### On the pressure required for a prescribed lattice parameter c of CdSe (wurtzite)

At which pressure does the lattice parameter c of CdSe (wurtzite) come to 7.037 Å, within 0.003 Å? This is determined from PET-MAD-S 1.6+D3(BJ) calculations carried out in UPET 0.3.1. Only the settings 0, 0.5, 1 and 1.5 GPa are accessible to the calculations.

The first run, at 1.5 GPa, gives 6.974 Å. The current value is too low. It is known that pressure usually shortens the lattice parameters. The search therefore moves to 1 GPa, which yields 6.993 Å. The straight line through the two most recent results meets the target at roughly -0.16 GPa. At 0 GPa, the nearest setting that can be used, the calculation gives 7.036 Å. Since this is within the tolerance, the search terminates here, having required three runs.